The target is a lattice parameter c of 7.271 Å for Zn3HgSe2S2 (Cm), to within 0.008 Å. Runs with PBE in SIESTA at different values of the share of Zn replaced by Mg are used to locate it. Only the settings 0, 33.3, 50, 83.3 and 100 % were available for the runs.

The initial setting is 33.3 %, and it gives 7.152 Å. The value is below the target. Since one run alone does not indicate the direction, we try 50 %, which gives 7.183 Å. A straight line through the last two runs reaches the target at about 97 %. The nearest available setting is 100 %, which gives 7.267 Å. This lies within the tolerance, which completes the search.